### Finding the strain along [001] under uniaxial stress that gives Na2CO3 (C2/m) a chosen minimum direct gap

Calculations with PBEsol in VASP are used to find at which strain along [001] under uniaxial stress the minimum direct gap of Na2CO3 (C2/m) equals 3.890 eV, within 0.009 eV. Calculations are available only at 0, +1, +2 and +3 %.

The first run, at 0 %, gives 3.998 eV. The search began at the end of the range of settings, where the result came out too high. This leaves settings on one side only. With +2 % the calculation gives 3.913 eV. A linear estimate from the two latest runs gives about +2.5 %. Running at +3 %, the closest available setting, yields 3.870 eV. The search ends without a match. Between +2 % and +3 %, two adjacent settings, the result crosses the target of 3.890 eV, although neither comes within the tolerance. Of the two, +3 % comes closest with 3.870 eV. Interpolating linearly gives a setting of about +2.5 %.